Searching among crystals that contain oxygen for a chosen onset of strong absorption

Here the search runs over 14 crystals that contain oxygen: the aim is an onset of strong absorption of 3.68 eV, within 0.10 eV, and each candidate is calculated on its own with r2SCAN in VASP 6.6.1.

Earlier calculations already give the band gap of each candidate, as the table below shows.

```json
[
  {"candidate": "MgSiO3", "structure": "R-3", "band gap (eV)": 7.107},
  {"candidate": "PbTiO3", "structure": "cubic perovskite", "band gap (eV)": 1.937},
  {"candidate": "Ba3PdO4", "structure": "I4/mmm", "band gap (eV)": 2.411},
  {"candidate": "ZnGeO3", "structure": "R-3", "band gap (eV)": 3.115},
  {"candidate": "Zn2SiO4", "structure": "I-42d", "band gap (eV)": 3.385},
  {"candidate": "GeSnO3", "structure": "cubic perovskite", "band gap (eV)": 2.076},
  {"candidate": "LaSO", "structure": "Cmce", "band gap (eV)": 1.865},
  {"candidate": "Mn3MoO6", "structure": "R-3", "band gap (eV)": 0.283},
  {"candidate": "TiNiO3", "structure": "R-3", "band gap (eV)": 2.143},
  {"candidate": "LaYAl2O6", "structure": "P-3m1", "band gap (eV)": 4.152},
  {"candidate": "Rb2KNb3O9", "structure": "P3m1", "band gap (eV)": 2.904},
  {"candidate": "PbZrO3", "structure": "cubic perovskite", "band gap (eV)": 2.818},
  {"candidate": "Mn3WO6", "structure": "R-3", "band gap (eV)": 1.149},
  {"candidate": "AlCuO2", "structure": "P6_3/mmc", "band gap (eV)": 2.264}
]
```

Earlier results for crystals that contain oxygen show that those with a larger band gap mostly have a higher onset of strong absorption as well, which helps to guide the choice.

We start with Ba3PdO4, which gives 3.54 eV. To bring the value up, the next choice has a larger band gap: PbZrO3, at 2.818 eV, giving 3.60 eV. With that result, the search has found its crystal, after two runs.